# Screening crystals with the rock-salt structure by minimum direct gap

Calculations with PBE+SOC in FLEUR MaX-R8.1 are used to find which of 8 crystals with the rock-salt structure has a minimum direct gap of 4.872 eV, within 0.080 eV. They are made for one candidate at a time. The geometry of each crystal comes from an earlier relaxation with r2SCAN, which is a different method from the one used here.

Before any calculation, we have the mean atomic mass of each candidate, as listed below.

```
candidate,mean atomic mass (u)
NaCl,29.22
AgCl,71.66
RbCl,60.46
LiI,66.92
CsCl,84.18
GeTe,100.11
RbI,106.18
NaI,74.95
```

The choice is guided by what earlier results show for crystals with the rock-salt structure: a higher mean atomic mass usually comes with a smaller minimum direct gap.

1. Starting with NaCl, we find a minimum direct gap of 5.181 eV.
2. Since the value is too high, the next candidate is RbCl, with a higher mean atomic mass of 60.46 u. Its result is 4.912 eV.

The result meets the target of 4.872 eV within the tolerance, and this crystal is the one sought.